## Dependence of the volume per atom of AlGaO3 (Pmn2_1) on biaxial strain in the (001) plane

Calculations with PBEsol in Quantum ESPRESSO are used to find the biaxial strain in the (001) plane at which AlGaO3 (Pmn2_1) attains a volume per atom of 14.44 Å³, to within 0.03 Å³. Calculations are available only at the settings -1, -0.5, 0, +0.5 and +1 %.

The first run, at 0 %, gives 14.17 Å³. It is known that stretching a crystal usually gives it more volume. As the result so far is too low, the search moves to +1 %, where the value is 14.45 Å³. With the result inside the tolerance, the search is complete after two runs. An interpolation between the runs gives about +0.964 % for a value of precisely 14.44 Å³.